# A screen of crystals of three elements by minimum optical phonon frequency

The task is to find, among 13 crystals of three elements, one with a minimum optical phonon frequency of 49 cm⁻¹, to within 5 cm⁻¹. Each candidate is calculated separately with SevenNet-l3i5 in SevenNet 0.13.0.

For each candidate, the bulk modulus is already known from previous calculations:

<table>
<tr><th>candidate</th><th>structure</th><th>bulk modulus (GPa)</th></tr>
<tr><td>V4AlTe8</td><td>F-43m</td><td>42.61</td></tr>
<tr><td>PdPtGe</td><td>P-62m</td><td>157.68</td></tr>
<tr><td>Si4Ge5Sn</td><td>Cm</td><td>69.58</td></tr>
<tr><td>HfV3O8</td><td>Pm</td><td>47.69</td></tr>
<tr><td>ThMn2Ge2</td><td>I4/mmm</td><td>100.65</td></tr>
<tr><td>Ta3NbIr4</td><td>I4/mmm</td><td>274.47</td></tr>
<tr><td>ScGaO3</td><td>R32</td><td>181.39</td></tr>
<tr><td>AlCuAg2</td><td>Pmm2</td><td>102.25</td></tr>
<tr><td>InCu2N</td><td>R-3m</td><td>98.53</td></tr>
<tr><td>BiAsS4</td><td>I4_1/a</td><td>47.36</td></tr>
<tr><td>CoNiPt</td><td>Imm2</td><td>231.84</td></tr>
<tr><td>Al2CO</td><td>R3m</td><td>148.42</td></tr>
<tr><td>GaCuS2</td><td>P3m1</td><td>68.99</td></tr>
</table>

Within crystals of three elements, the minimum optical phonon frequency has mostly been higher where the bulk modulus is higher, according to earlier results. This rule, limited to crystals of three elements, steers the choice of candidates.

The first candidate is ScGaO3, with a minimum optical phonon frequency of 156 cm⁻¹. Since the result lies above the target, we turn to a crystal with a lower bulk modulus. This is V4AlTe8, at 42.61 GPa, and it gives 47 cm⁻¹. This crystal meets the target of 49 cm⁻¹, and the search stops after two runs.